Worked problem: a target effective hole mass among crystals that contain sulfur

Problem: which of 8 crystals that contain sulfur has an effective hole mass of 0.36 mₑ, within 0.03 mₑ? The effective hole mass is calculated with PBEsol in GPAW, one candidate at a time. For each candidate, earlier calculations provide the band gap:

| candidate | band gap (eV) |
|---|---|
| Cd4HgS5 (P6_3mc) | 0.593 |
| In2S3 (Cc) | 1.529 |
| Rb2Li2SeS (Pmm2) | 2.544 |
| ZnCd4Se4S (Cm) | 0.596 |
| In2CdS4 (spinel) | 1.196 |
| Mg2AlCuS4 (I-42m) | 2.043 |
| Cu4SiGeS6 (P1) | 0.477 |
| BiS2 (C2/m) | 0.890 |

Guide for the choice: in earlier results for crystals that contain sulfur, the effective hole mass is mostly larger where the band gap is larger.

The first candidate is In2CdS4, with an effective hole mass of 0.93 mₑ. To bring the value down, Cd4HgS5 is taken next, since its band gap is smaller (0.593 eV). The result is 0.35 mₑ. Result: Cd4HgS5 has the sought value, 0.35 mₑ, found after two runs.